We want to know at which biaxial strain in the (0001) plane the in-plane stress of SiGe2Sn (R3m) comes to -4.76 GPa, allowing a deviation of 0.40 GPa. Calculations with AM05 in SIESTA give the answer. Keep in mind that the settings are fixed in advance. Only -3, -1.5, +1.5 and +3 % can be used.

We start at -1.5 %. This gives -2.18 GPa. We know that more stretching needs more tensile stress. With the current value too high, this points to -3 % as the next setting, which gives -4.56 GPa. Since this is close enough to -4.76 GPa, the search is complete.